The task is to find the share of Se replaced by Sb at which the distance to the site's neighbours of HfSeS (Cm) reaches 2.870 Å, within 0.002 Å. This is determined by calculations with PET-OMat-S+D3(BJ) in UPET 0.3.1. Permitted settings for the runs: 0, 5.56, 11.11 and 16.67 %.

A first calculation at 0 % yields 2.668 Å.
Starting from an end setting gave a result that is too low. The search therefore proceeds in the one direction left open, to 5.56 %, where the result is 2.870 Å.
This is within the tolerance, and the search ends.